To find a defect formation energy of -3.8 eV within 0.4 eV among 14 point defects in crystals that contain nitrogen, the candidates are calculated one by one with PET-OMat-S in UPET. Earlier calculations give the outward shift of the neighbours of each candidate, listed in the following table.

```
candidate     crystal structure                                               defect  mean outward shift of neighbours (Å)
Mg4ZrSi2SnN8                 P1    Sn-on-Si antisite (site 2 of 2), cell of 32 atoms                                 0.263
WMoN2                      P3m1   N vacancy (next to 3 Mo and 1 W), cell of 35 atoms                                -0.133
HfTaNb4N6                  Amm2           Nb vacancy (site 1 of 4), cell of 23 atoms                                 0.077
Si3GeSn2N8                   Pm            N vacancy (site 6 of 8), cell of 27 atoms                                -0.103
ScAl3Ga2N6                   Cm           Al vacancy (site 1 of 3), cell of 35 atoms                                 0.224
GaInN2                     P3m1           Ga vacancy (site 1 of 2), cell of 31 atoms                                 0.253
Al2Ga4As5N                   Pm    As-on-Ga antisite (site 1 of 4), cell of 24 atoms                                 0.090
Sc5PN4                     R-3m           Sc vacancy (site 2 of 3), cell of 29 atoms                                 0.162
TaNbVN3                    Amm2                   V-on-Nb antisite, cell of 30 atoms                                -0.037
Si3Sn3N8                     Pm    Si-on-Sn antisite (site 2 of 3), cell of 28 atoms                                -0.249
TiMoN2                    P-6m2                         Mo vacancy, cell of 35 atoms                                 0.100
ZrSi2Ge3N8                 R-3m  N vacancy (next to 3 Ge and 1 Si), cell of 27 atoms                                 0.271
Sc6InN7                    Immm           Sc vacancy (site 1 of 3), cell of 27 atoms                                 0.151
GaIn3AsN3                  P3m1           N vacancy (next to 4 In), cell of 31 atoms                                -0.202
```

For point defects in crystals that contain nitrogen, earlier results indicate that the outward shift of the neighbours and the defect formation energy mostly rise together: a larger outward shift of the neighbours tends to accompany a higher defect formation energy. The choice of candidates follows this.

For the Al vacancy in ScAl3Ga2N6, the first candidate, the calculation gives 9.1 eV. The result lies above the target. The search therefore moves to the Si-on-Sn antisite in Si3Sn3N8, whose outward shift of the neighbours is smaller at -0.249 Å, and obtains -3.8 eV. This crystal fulfils the condition, which concludes the search.